**Searching among films that contain tin for a set value of work function**

Among 11 films that contain tin, which one has a work function of 3.3 eV? The tolerance is 0.1 eV. Candidates are calculated one after another with PBEsol in Quantum ESPRESSO 7.5.

The candidates and their mean nearest-neighbour distances, known from earlier calculations, are shown in the table below.

| candidate | crystal structure | film | mean nearest-neighbour distance (Å) |
|---|---|---|---|
| Cu2PdSn(010) | P2_1/m | 8.8 Å | 2.61 |
| CuAgAuSn(11-20) | P3m1 | 6.3 Å | 2.57 |
| Sn5Se4S(11-20) | R-3m | 6.3 Å | 2.73 |
| Fe3Sn(0001) | P6_3/mmc | 6.4 Å | 2.49 |
| Cu2AgAuSn2(100) | I4mm | 4.1 Å | 2.57 |
| CuAuSn2(001) | Pnnm | 4.3 Å | 2.64 |
| CuAu3Sn4(100) | C2/m | 10.8 Å | 2.64 |
| LaSn2(100) | Cmmm | 4.5 Å | 3.09 |
| Ni6Cu2AuSn3(10-10) | P-3m1 | 10.9 Å | 2.49 |
| CuPtSn2(010) | Pnnm | 14.1 Å | 2.63 |
| Cu3Sn(0001) | P6_3/mmc | 6.4 Å | 2.62 |

Among films that contain tin, a larger mean nearest-neighbour distance mostly goes with a smaller work function. The search uses this rule to choose the next candidate.

Candidate one is Sn5Se4S(11-20). Its calculated work function is 4.2 eV.

The result exceeds the target. So we choose LaSn2(100), whose mean nearest-neighbour distance is larger at 3.09 Å. Its result is 3.3 eV.

The tolerance is met by this crystal. The search took two runs in total.